## Density of YSc2InN4 (I-4m2) tuned by biaxial strain in the (110) plane

Task: find the biaxial strain in the (110) plane at which the density of YSc2InN4 (I-4m2) reached 5.478 g/cm³, within 0.010 g/cm³. Calculations were run with PBE in VASP. Runs were possible only at -1.2, 0, +1.2 and +2.4 %.

Started at 0 %. Result: 5.681 g/cm³. The value so far was too high. Since stretching a crystal usually lowers its density, the next run used +2.4 %, on the side this pointed to, and gave 5.483 g/cm³. The result lay within the tolerance, so the search stopped there.